We search 13 crystals of three elements for one with a formation energy of −2.992 eV/atom (to within 0.100 eV/atom), calculating candidates one by one with LAK in VASP 6.6.1. Earlier calculations give the mean nearest-neighbour distance of each candidate, listed below.

| candidate | structure | mean nearest-neighbour distance (Å) |
|---|---|---|
| Hf3WO8 | C222 | 2.047 |
| HfPbO3 | cubic perovskite | 2.245 |
| Al4As3P | Pmm2 | 2.435 |
| Ru4SiPb3 | R3 | 2.527 |
| K4CdSb2 | R-3m | 3.218 |
| InAlN2 | P3m1 | 1.961 |
| ZnPbP2 | P-4m2 | 2.487 |
| Pb4TeSe3 | Pm-3m | 3.207 |
| VAlMo | I4mm | 2.668 |
| HfPbO3 | R3m | 2.116 |
| Al3BN4 | P3m1 | 1.765 |
| YCuS2 | P-4m2 | 2.465 |
| CsLuSe2 | R-3m | 3.057 |

Among crystals of three elements, a larger mean nearest-neighbour distance has mostly gone with a higher formation energy in earlier results. We use this to pick candidates.

Starting with K4CdSb2, we obtain a formation energy of −0.542 eV/atom.

The value is above the target. The next candidate should have a smaller mean nearest-neighbour distance. HfPbO3 (cubic perovskite) has 2.245 Å, and it gives −2.924 eV/atom.

This crystal is the one we were looking for, and the search ends here after two runs.